# Identification of a crystal with a prescribed shear modulus among crystals of three elements

Among 12 crystals of three elements, the one with a shear modulus of 26.14 GPa, within 4.00 GPa, is sought. The shear modulus is calculated for one candidate at a time with MACE-MPA-0 in MACE. The candidates are listed below together with their volume per atom, taken from earlier calculations.

```
candidate,structure,volume per atom (Å³)
ZnAl2Ni,P2_1/m,14.1
NiPd3Si4,R3,13.5
Ni2Pd4Ge3,Amm2,14.3
TiFeCo2,Heusler,12.3
Ti2FeRu,P4/mmm,13.8
MnCoPd2,Pmmm,14.3
MgGa6Pd,P4/mmm,19.0
AlIn5Pd3,P3m1,21.8
Hf2NbO6,P-3m1,10.8
Mn2ZnAl,P4/mmm,13.4
Al2Ga3Fe5,C2/m,12.7
NiPb3P4,I-42m,26.1
```

The choice of the next candidate was guided by earlier results for crystals of three elements, according to which the shear modulus mostly falls as the volume per atom rises.

The first candidate is Ti2FeRu, for which a shear modulus of 103.39 GPa is obtained. A crystal with a larger volume per atom is required because the result lies above the target. NiPb3P4, with a volume per atom of 26.1 Å³, is calculated next and gives 5.74 GPa. From a linear estimate, a volume per atom of about 23.5 Å³ is expected to give the target. The calculation is therefore performed for AlIn5Pd3 (21.8 Å³), the closest remaining candidate, giving 21.19 GPa. A linear estimate from the two most recent results points to a volume per atom of about 20.4 Å³. The nearest remaining candidate is MgGa6Pd, with 19.0 Å³, for which 7.20 GPa is obtained. For MgGa6Pd, the deviation from the target increased rather than decreased, indicating that the volume per atom does not fully account for the result. The search proceeds nonetheless. As the value falls short of the target, a candidate with a smaller volume per atom is chosen, namely Ni2Pd4Ge3 (14.3 Å³), which yields 27.58 GPa. This crystal is thus the one sought, and no further candidates were calculated. In total, five runs were made.